Calculations with SevenNet-l3i5 in SevenNet were used to determine at which biaxial strain in the (100) plane the density of NiPtSi2 (Pmc2_1) came to 9.326 g/cm³, within 0.020 g/cm³. Only the settings -3, -1.5, 0, +1.5 and +3 % were available for the runs.

The first value obtained, at 0 %, was 9.410 g/cm³. The result up to this point had been too high. As stretching a crystal usually lowers its density, +1.5 % lay on the side that should correct this, and it gave 9.332 g/cm³. The result lay within the tolerance of the target, so the search for 9.326 g/cm³ was complete after two runs.